Let us find, among 11 crystals that contain lutetium, one whose bulk modulus is 55 GPa within 5 GPa. We calculate the candidates one by one with PBE in the unnamed code. The table below lists the mean nearest-neighbour distance of each candidate, known from earlier calculations.

```
candidate	structure	mean nearest-neighbour distance (Å)
LuB3O6	C2	1.460
LuNbSi2O8	I-4m2	1.727
LuAl3	Cu3Au type	2.962
LuIn3	Cu3Au type	3.260
RbLuSO	R3m	2.615
LuGa3	Cu3Au type	2.980
LuTaO4	C2/c	1.966
LuNbGe2O8	I-4m2	1.833
LuAuSn	half-Heusler	2.884
LuGaO3	R3c	2.008
LaLuAl2O6	P-3m1	1.956
```

This trend holds for crystals that contain lutetium in earlier results: a larger mean nearest-neighbour distance mostly comes with a lower bulk modulus. It helps us decide which candidate to try.

First up is LuGaO3, with a result of 136 GPa. Too high a result points to a larger mean nearest-neighbour distance, and LuGa3, at 2.980 Å, is calculated next, yielding 68 GPa. A straight line through the last two results puts the target at a mean nearest-neighbour distance of about 3.166 Å. Of the remaining candidates, LuIn3 comes nearest (3.260 Å), and it gives 54 GPa. This crystal fits the target, and the search is done.